Searching films with (010) faces for one with the wanted density of states near the Fermi level

I looked for one of 15 films with (010) faces with a density of states near the Fermi level of 0.62 states/eV per atom within 0.03 states/eV per atom, calculating the candidates one by one with PBEsol in Quantum ESPRESSO. From earlier calculations, the mean nearest-neighbour distance of each candidate is as follows:

```
candidate        crystal structure    film  mean nearest-neighbour distance (Å)
SrFeCuO3(010)                 Amm2   3.9 Å                                1.930
ScVB2(010)                  P2_1/m   7.6 Å                                2.000
ZrTiSi2(010)                Pmc2_1   5.1 Å                                2.505
TaNb2N3(010)                    Cm   5.9 Å                                2.097
TiIrO4(010)                 P2_1/c   7.3 Å                                1.903
Ta2AsP(010)                   Imm2   5.1 Å                                2.506
TaWMo(010)                    Fmm2   9.1 Å                                2.706
TaNbAsP(010)                  Imm2  10.2 Å                                2.512
TiTa(010)                     Cmmm   9.2 Å                                2.701
HfTi3N2(010)                  Amm2  13.9 Å                                2.070
Zr3Hf2C2N3(010)               Immm   4.6 Å                                2.194
Cu3Pt(010)                    C2/m   4.1 Å                                2.498
YMgRu(010)                    Cmcm   9.1 Å                                2.749
TaNbB2(010)                   Amm2   6.5 Å                                2.063
ZrTi2N3(010)                  Immm   8.7 Å                                2.080
```

I chose candidates with one trend in mind: in earlier results for films with (010) faces, those with a larger mean nearest-neighbour distance tend to have a higher density of states near the Fermi level. Ta2AsP(010) was calculated first and gave a density of states near the Fermi level of 0.94 states/eV per atom. That is too high, so the next candidate had a smaller mean nearest-neighbour distance: TaNb2N3(010), at 2.097 Å. It gave 0.61 states/eV per atom. So this is the crystal in question, and the search ended after two runs.